Goal: among 9 crystals that contain iron, find one with a net spin moment per atom of 1.342 μB (tolerance 0.060 μB). Each candidate is calculated separately in GPAW 26.7.0 at the RPBE level. Relaxation of the structures was done separately, with PBE, before the runs listed here.

Each candidate already has a calculated density of states near the Fermi level. These are:

```
candidate,DOS within 0.2 eV of the Fermi level (states/eV per atom)
Cr3FeSi4 (R3),0.70
CsKFe4As4 (Cmmm),0.79
Fe2BSb (P2_1),0.64
Fe2Co3Au3 (P-4m2),0.80
Fe2Co4SiPb (R-3m),0.62
Fe2Co3Ni3 (P-4m2),0.76
Ba2TaFeO6 (P4/mmm),0.23
Fe4Co3Pt (P4/mmm),0.85
Fe2NiRu (P4/mmm),1.62
```

For crystals that contain iron, earlier results link a higher density of states near the Fermi level with a larger net spin moment per atom in most cases. Candidates are picked with this in mind.

Beginning with CsKFe4As4 gives 0.331 μB.

The result is below target. Next comes Fe2NiRu, whose density of states near the Fermi level is higher at 1.62 states/eV per atom, and it gives 1.732 μB.

To bring the value down, Fe4Co3Pt is chosen (density of states near the Fermi level 0.85 states/eV per atom, lower). Result: 2.115 μB.

The result for Fe4Co3Pt moved away from the target, against the rule of thumb. So the density of states near the Fermi level is not all that counts. To bring the value down, Fe2Co3Au3 is chosen (density of states near the Fermi level 0.80 states/eV per atom, lower). Result: 1.379 μB.

Match found. The search ends with this crystal.